The aim is to establish the pressure for which the minimum direct gap of Ta3NbO10 (Amm2) lies within 0.020 eV of 2.879 eV. To this end, runs at several settings were made with PBEsol in VASP. Only the settings 0, 1.5, 3 and 4.5 GPa are accessible to calculation.

The search begins at 0 GPa, where the value obtained is 2.725 eV. The next run uses 3 GPa and gives 3.025 eV. It was chosen because the first run, at a setting at one end of the range, had given a value that was too low, which left only settings on one side. A straight line through the last two runs reaches the target at about 1.5 GPa. The nearest available setting is 1.5 GPa, which gives 2.877 eV. This value lies within the tolerance, so no further runs are needed.